Which of 15 crystals of space group Amm2 has a density of 7.6 g/cm³, within 0.3 g/cm³? To answer this, the density is computed with PET-OMAD-S, using UPET 0.3.1, for one candidate at a time.

Each candidate's mean atomic mass is known beforehand and appears in the following table.

| candidate | mean atomic mass (u) |
|---|---|
| TiNbAl3IrRu4 | 82 |
| Ca2GaPb | 89 |
| TaPb2AsO6 | 77 |
| In4AsN3 | 72 |
| Ti2Ru3MoSi3 | 64 |
| Ta3B2C | 96 |
| TaVIn2O8 | 49 |
| In4SiPbP4 | 82 |
| HfTiGe2 | 93 |
| Ta3Nb2N5 | 80 |
| CsBC7 | 25 |
| Ta5NbC3N3 | 90 |
| CaZn3O4 | 38 |
| Zn4Te3Se | 90 |
| ZnHg3TeSe2S | 123 |

Among crystals of space group Amm2, a higher mean atomic mass has mostly gone with a higher density in earlier results, and the search makes use of this.

The search begins with HfTiGe2, and the calculation gives 9.1 g/cm³.

This is too high, so the next candidate should have a lower mean atomic mass: TiNbAl3IrRu4, with 82 u. It gives 9.8 g/cm³.

The result for TiNbAl3IrRu4 moved away from the target, against the rule of thumb, so the mean atomic mass is not the only factor that matters. The search continues. Because the last result is too high, the search moves to a crystal with a lower mean atomic mass, namely Ti2Ru3MoSi3 (64 u). The result is 7.7 g/cm³.

This crystal meets the target of 7.6 g/cm³ within the tolerance, and the search ends after three runs.